**Which of the films with (010) faces has the ionisation energy we want**

Which of these 11 films with (010) faces has an ionisation energy of 4.7 eV, within 0.1 eV? We'll check them one by one, using LDA in VASP 6.6.1. The geometries here were relaxed with PBEsol first. These calculations used them as they were.

Each candidate has a known band gap from earlier calculations. They are listed below.

<table>
<tr><th>candidate</th><th>crystal structure</th><th>film</th><th>band gap (eV)</th></tr>
<tr><td>AlGaIn2P4(010)</td><td>Cm</td><td>10.0 Å</td><td>1.34</td></tr>
<tr><td>HfSiO4(010)</td><td>Cmmm</td><td>9.8 Å</td><td>0.92</td></tr>
<tr><td>Ta2O5(010)</td><td>Cmmm</td><td>19.5 Å</td><td>0.82</td></tr>
<tr><td>SnSiO4(010)</td><td>Cmmm</td><td>6.4 Å</td><td>1.62</td></tr>
<tr><td>Ge2TeS(010)</td><td>Cm</td><td>8.0 Å</td><td>0.71</td></tr>
<tr><td>Hg6Te5Se(010)</td><td>Cm</td><td>6.8 Å</td><td>0.64</td></tr>
<tr><td>Ge3TeSeS(010)</td><td>Cm</td><td>7.9 Å</td><td>0.69</td></tr>
<tr><td>HfSnO4(010)</td><td>Cmmm</td><td>6.8 Å</td><td>2.59</td></tr>
<tr><td>Si2GeC(010)</td><td>Cm</td><td>3.4 Å</td><td>0.83</td></tr>
<tr><td>Ge2SnTe2Se(010)</td><td>Cm</td><td>8.3 Å</td><td>0.28</td></tr>
<tr><td>CaAgSb(010)</td><td>Pnma</td><td>9.1 Å</td><td>0.32</td></tr>
</table>

Earlier results on films with (010) faces tell us something. Band gaps and ionisation energies mostly rise together there. A larger band gap points to a higher ionisation energy. That guides the search.

Let's begin with HfSiO4(010). We get 7.1 eV. The value is too high, so we move to a smaller band gap. We take Ge2SnTe2Se(010) (0.28 eV) and get 4.7 eV. So this is the crystal we were looking for.